A crystal with a density of states near the Fermi level of 0.317 states/eV per atom, to within 0.020 states/eV per atom, is to be found among 9 crystals that contain fluorine. Each candidate is calculated in turn with r2SCAN in the unnamed code. The geometries were taken from an earlier relaxation with PBE.

The following table gives the known mean atomic mass of each candidate.

\begin{tabular}{lrr}
\hline
candidate & structure & mean atomic mass (u) \\
\hline
CsLiCuF4 & P4/mmm & 39.91 \\
CsLiCoF4 & P4/mmm & 39.25 \\
Cs2ZnMoF6 & Fm-3m & 54.11 \\
K2AuF4 & C2/m & 50.17 \\
Cu2AgF4 & Cmmm & 44.42 \\
NiCuF4 & Cmmm & 33.04 \\
K2AgF4 & C2/m & 37.44 \\
PdPtF6 & R-3 & 51.94 \\
Na2CrFeF6 & C2/m & 26.78 \\
\hline
\end{tabular}

Among crystals that contain fluorine, a higher mean atomic mass has mostly been found together with a higher density of states near the Fermi level in earlier results, and the selection was guided accordingly. The calculation for the first candidate, CsLiCoF4, yields 0.642 states/eV per atom. A crystal with a lower mean atomic mass is required, as the last value is too high. Na2CrFeF6, whose mean atomic mass is 26.78 u, yields 0.322 states/eV per atom. The target of 0.317 states/eV per atom is matched within the tolerance by this crystal, and the search was closed after two runs.